In this exercise we ask at which biaxial strain in the (0001) plane the minimum direct gap of GaPO4 (P3_121) reaches 4.57 eV, within 0.01 eV. We answer the question with PBE calculations in Quantum ESPRESSO. The calculations in this exercise can only be run at the following settings: -2.4, -1.2, 0, +1.2 and +2.4 %.

At +1.2 %, where we start, the calculation gives 4.53 eV. That is below the target, but one point is not enough to know in which direction to move. A second run at +2.4 % gives 4.47 eV. If we draw a straight line through the two most recent results, it meets the target near +0.4 %. We therefore run at 0 %, the closest setting we can use, and get 4.57 eV. This meets the target of 4.57 eV within the tolerance, and the search is complete.